## A screen of point defects in crystals that contain lutetium for a chosen maximum gap near the Fermi level

Among 9 point defects in crystals that contain lutetium, we look for a maximum gap near the Fermi level of 1.259 eV within 0.100 eV. Candidates are run one after another with r2SCAN in VASP. Earlier calculations give the distance to the site's neighbours of each candidate, listed below.

| candidate | crystal structure | defect | mean distance to neighbours (Å) |
|---|---|---|---|
| LuVO4 | I4_1/a | Sc-doped, cell of 24 atoms | 2.26 |
| LuTlSe2 | R-3m | 7.14% P | 2.76 |
| Lu4S5O | C2 | 20% As | 2.87 |
| LuYTa2O8 | P2 | Hf-doped, cell of 24 atoms | 2.10 |
| LuScB2S6 | R-3 | Pb-doped, cell of 40 atoms | 2.82 |
| LuAlO3 | R3c | 12.5% Cd | 2.17 |
| LuAl3O6 | R3 | Hg-doped, cell of 40 atoms | 2.31 |
| RbLuO2 | R-3m | 25% Hf | 2.14 |
| LuYN2 | P-3m1 | 5.56% S | 2.62 |

Guiding the search is a trend seen earlier in point defects in crystals that contain lutetium, whose members with a larger distance to the site's neighbours mostly show a smaller maximum gap near the Fermi level.

The first candidate is Lu4S5O with 20% As, with a maximum gap near the Fermi level of 0.969 eV.

The value lies below the target. Next is LuTlSe2 with 7.14% P, whose distance to the site's neighbours of 2.76 Å is smaller, and it gives 1.241 eV.

The search is therefore over: this crystal meets 1.259 eV.